The question addressed here is which of 10 crystals of space group Pm-3n has a mean nearest-neighbour distance of 2.556 Å, within 0.010 Å. The mean nearest-neighbour distance is calculated with r2SCAN in the unnamed code for one candidate at a time. Already known for each candidate is the mean atomic mass, which the following table lists.

\begin{tabular}{lr}
\hline
candidate & mean atomic mass (u) \\
\hline
V3Al & 44.95 \\
Ta3Sb & 166.15 \\
Nb3Al & 76.43 \\
Zr3Au & 117.66 \\
Ti3Cu & 51.79 \\
OsMo3 & 119.52 \\
Nb3Si & 76.70 \\
ZnNi3O4 & 38.18 \\
V3Au & 87.45 \\
Zr3Sn & 98.10 \\
\hline
\end{tabular}

Earlier results for crystals of space group Pm-3n show that those with a higher mean atomic mass mostly have a larger mean nearest-neighbour distance, and this trend guides the choice of candidates. The first candidate is Zr3Au, and its mean nearest-neighbour distance is calculated to be 2.835 Å. Since this is too high, a crystal with a lower mean atomic mass is taken next: Nb3Si, with a mean atomic mass of 76.70 u, which gives 2.624 Å. A linear estimate based on the last two results suggests a mean atomic mass of about 63.50 u. Of the remaining crystals, Ti3Cu (51.79 u) lies nearest to this, and its result is 2.559 Å. This is accordingly the crystal that the search set out to find.